**Finding the share of In replaced by Ga that gives In2AsP (P3m1) the wanted mean nearest-neighbour distance**

This entry searches for the share of In replaced by Ga at which the mean nearest-neighbour distance of In2AsP (P3m1) is 2.4077 Å, allowing 0.0090 Å. PBE calculations in Quantum ESPRESSO 7.5 supply the values. The calculations can be set up at 0, 16.7, 66.7, 83.3 and 100 %, and at no other settings.

First run: at 66.7 %, the value is 2.4498 Å. That is too high. With one run it is not yet clear which way to go, so a second run is made at 0 %. It gives 2.6083 Å. A linear estimate from the last two points puts the target near 84 %. I run at 83.3 %, the closest setting, and get 2.4356 Å. Linearly, the last two runs point to about 97 %. The run at 100 %, as close as the settings allow, gives 2.4133 Å. With this result inside the tolerance, the search is complete after four runs.